I search 9 crystals of space group P3m1 that contain nickel for a degree of spin polarisation near the Fermi level of 72 %, within 1 %, calculating each candidate in turn with r2SCAN in VASP. The geometries come from a prior relaxation carried out with PBE.

Below, each candidate is listed with its mean atomic mass, which I already have.

| candidate | mean atomic mass (u) |
|---|---|
| NiCuIr | 104.82 |
| FeCoNi | 57.82 |
| FeNi2Rh | 69.04 |
| FeNi2Pt | 92.08 |
| CoNiPd | 74.68 |
| Fe2Co7Ni | 58.29 |
| Fe2NiIr | 90.65 |
| Co2NiRh | 69.87 |
| CoNiCu | 60.39 |

For crystals of space group P3m1 that contain nickel, earlier results link a higher mean atomic mass to a lower value of degree of spin polarisation near the Fermi level in most cases. I pick candidates with this in mind.

1. The first candidate is Fe2Co7Ni, with a degree of spin polarisation near the Fermi level of 66 %.
2. Since this falls short, the next candidate should have a lower mean atomic mass. I choose FeCoNi, at 57.82 u, and get 72 %.

This is the crystal I was looking for, so the search ends here.